So, for Cr3Si (Pm-3n): which biaxial strain in the (110) plane brings its strain normal to the plane to 1.07 %, to within 0.10 %? We'll work it out with PBEsol, using VASP. Keep in mind that the choices are -2, -1, +1 and +2 %. We can't do a run at any other setting.

At +2 %, the result is -1.25 %. The value so far is too low, and we know that a crystal that is stretched in a plane usually gets thinner across it. That points us to -1 %, which gives 0.68 %. From a straight line through the last two runs, the target should be around -1.6 %. We run at -2 %, the nearest available setting, and get 1.39 %. No available setting hits the target. The results for -2 % and -1 %, which are next to each other, lie on either side of 1.07 %, but both fall outside the tolerance. The closest is -2 %, with 1.39 %. Linear interpolation between them gives about -1.5 %.